Determination of the biaxial strain in the (0001) plane that yields a prescribed volume per atom in SrPtTeO6 (P312)

At which biaxial strain in the (0001) plane does the volume per atom of SrPtTeO6 (P312) come to 14.803 Å³, within 0.040 Å³? This is determined below with MACE-MPA-0 in MACE. The settings considered here are restricted to -4.5, -3, -1.5 and 0 %.

At -1.5 %, a value of 14.569 Å³ is obtained.

It is known that stretching a crystal usually gives it more volume. With the current value too low, the calculation was therefore repeated at 0 %, which yielded 14.828 Å³.

The result is therefore sufficiently close to the target of 14.803 Å³, and no further runs were needed.

Interpolated between the calculated points, exactly 14.803 Å³ would be obtained at approximately -0.14 %.